### Locating the biaxial strain in the (001) plane that yields a desired maximum zone-centre phonon frequency without LO shift for Na2Mg3P2S (P4/mmm)

We determine the biaxial strain in the (001) plane at which Na2Mg3P2S (P4/mmm) attains a maximum zone-centre phonon frequency without LO shift of 366.9 cm⁻¹ to within 0.8 cm⁻¹, using SevenNet-0 in SevenNet. Only the settings -2.4, -1.6, -0.8 and 0 % are admissible for the calculations.

Starting from 0 %, the calculation gives 377.9 cm⁻¹.

The first run used a setting at one end of the available range and gave a value above the target, so only settings on one side remain. The next run, at -0.8 %, gives 371.8 cm⁻¹.

A straight line through the last two runs reaches the target at about -1.44 %. The nearest available setting, -1.6 %, gives 366.5 cm⁻¹.

This value falls inside the tolerance, which concludes the search.

The complete sequence of runs is given in the table below.

```
strain (%)	max. phonon at Γ, no LO shift (cm⁻¹)
0	377.9
-0.8	371.8
-1.6	366.5
```